Using HSE06@PBE in GPAW, we calculate the ionisation energy of 12 films that contain silicon one by one until one reaches 9.444 eV, within 0.100 eV. Before these calculations, the structures had been relaxed with another method, PBEsol.

For each candidate, the band gap is already known from previous calculations:

```json
[
  {"candidate": "Si5S2O8(001)", "crystal structure": "–", "film": "9 Å, S at the surface", "band gap (eV)": 4.2},
  {"candidate": "Si5Sn(100)", "crystal structure": "I-4m2", "film": "7.9 Å, H-capped", "band gap (eV)": 1.5},
  {"candidate": "SiGe7(110)", "crystal structure": "C2/m", "film": "13.0 Å, H-capped", "band gap (eV)": 1.1},
  {"candidate": "SiO2(001)", "crystal structure": "P4_32_12", "film": "8.8 Å", "band gap (eV)": 5.5},
  {"candidate": "Si3N4(0001)", "crystal structure": "P6_3/m", "film": "7.3 Å", "band gap (eV)": 3.3},
  {"candidate": "SiGeN2O(001)", "crystal structure": "P2_1", "film": "19.2 Å", "band gap (eV)": 4.3},
  {"candidate": "Si2Sn(11-20)", "crystal structure": "P3m1", "film": "6.2 Å, H-capped", "band gap (eV)": 2.1},
  {"candidate": "ZnSiN2(11-20)", "crystal structure": "R3m", "film": "7.6 Å", "band gap (eV)": 2.6},
  {"candidate": "SiC(10-10)", "crystal structure": "P6_3mc", "film": "8.0 Å, H-capped", "band gap (eV)": 3.8},
  {"candidate": "Y2HfSiO7(010)", "crystal structure": "Cm", "film": "13.8 Å", "band gap (eV)": 5.5},
  {"candidate": "SiGe2Sn(110)", "crystal structure": "I-42d", "film": "4.1 Å, H-capped", "band gap (eV)": 2.5},
  {"candidate": "SiGe3(10-10)", "crystal structure": "P6_3mc", "film": "10.3 Å, H-capped", "band gap (eV)": 1.4}
]
```

Earlier data on films that contain silicon show a tendency that helps here. Those with a larger band gap mostly also have a higher ionisation energy, and the next candidate is chosen accordingly.

The first candidate is SiGeN2O(001), with an ionisation energy of 7.469 eV. Because this is too low, we try SiO2(001), which has a larger band gap (5.5 eV), and obtain 9.456 eV. This crystal meets the target of 9.444 eV, and the search stops after two runs.